We want the pressure at which MgSe (rock salt) has a volume per atom of 18.99 Å³, give or take 0.20 Å³, and find it with PBEsol in the unnamed code. The runs are restricted to -2, -1, 0, 1.8, 4.2, 9, 18, 30, 45 and 60 GPa. No other settings can be used.

The first run, at 0 GPa, gives 20.23 Å³. The current value is too high. It is known that pressure lowers the volume per atom, so 9 GPa is the sensible next step. The run at 9 GPa gives 18.11 Å³.

From a straight line through the last two runs, the target should lie near 5.3 GPa. A run at 4.2 GPa, the nearest setting on offer, gives 19.10 Å³. This meets the target of 18.99 Å³ within the tolerance, so no further runs are needed.